Which of 10 crystals of two elements has a minimum direct gap of 1.1 eV, within 0.2 eV? Candidates were calculated one at a time with optB86b-vdW in VASP 6.6.1. Relaxation of the structures had been done with r2SCAN, ahead of the calculations listed here. The table below lists the known mean atomic mass of each candidate.

| candidate | structure | mean atomic mass (u) |
|---|---|---|
| SiO2 | P6_222 | 20 |
| ZnS | wurtzite | 49 |
| Al2O3 | R-3c | 20 |
| OsS2 | Pnnm | 85 |
| Al2O3 | Cmc2_1 | 20 |
| AlN | wurtzite | 20 |
| Al2O3 | Cmcm | 20 |
| HgP4 | P2_1/c | 65 |
| Si3Ge | Pmn2_1 | 39 |
| NiF2 | P4_2/mnm | 32 |

For crystals of two elements, a higher mean atomic mass had mostly gone with a smaller minimum direct gap in earlier results, and this was used to decide which candidate to try.

The calculation for Si3Ge, taken first, gave 0.4 eV.

The result was too low. Next came NiF2, with a lower mean atomic mass of 32 u, which gave 1.2 eV.

The crystal sought had been found, after two runs.